The aim is to find, among 14 crystals that contain lanthanum, a crystal whose bulk modulus is 55 GPa to within 5 GPa. Candidates are calculated one after another using PBEsol in Quantum ESPRESSO 7.5. Values of the volume per atom, known from earlier calculations, are listed for all candidates below.

| candidate | volume per atom (Å³) |
|---|---|
| LaTe (rock salt) | 32.60 |
| La3In (Cu3Au type) | 30.59 |
| La2Br3F3 (P-6) | 21.33 |
| LaS (rock salt) | 24.47 |
| LaIn (CsCl type) | 29.53 |
| LaIr2 (cubic Laves) | 18.59 |
| LaSn3 (Cu3Au type) | 26.47 |
| LaYSe2 (P4/mmm) | 25.29 |
| LaAlPbO4 (I4mm) | 12.80 |
| LaSc3 (Cu3Au type) | 26.24 |
| La3PbC (Pm-3m) | 27.65 |
| RbLaSe2 (R-3m) | 33.00 |
| LaYV2O8 (I-4m2) | 14.00 |
| LaGa2 (P6/mmm) | 23.04 |

Previous calculations on crystals that contain lanthanum show that a lower bulk modulus is mostly found together with a larger volume per atom. The next candidate is chosen with this in mind.

The first candidate is LaYV2O8, with a bulk modulus of 125 GPa. The last value being too high, LaGa2 follows, with a larger volume per atom of 23.04 Å³. It returns 74 GPa. A straight line through the last two results puts the target at a volume per atom of about 26.41 Å³. Of the remaining candidates, LaSn3 comes closest (26.47 Å³), and it gives 64 GPa. The straight line through the two most recent results reaches the target near a volume per atom of 29.56 Å³. LaIn, with 29.53 Å³, is the closest candidate left. Its result is 54 GPa. This crystal therefore meets the requirement, and the search concludes after four runs.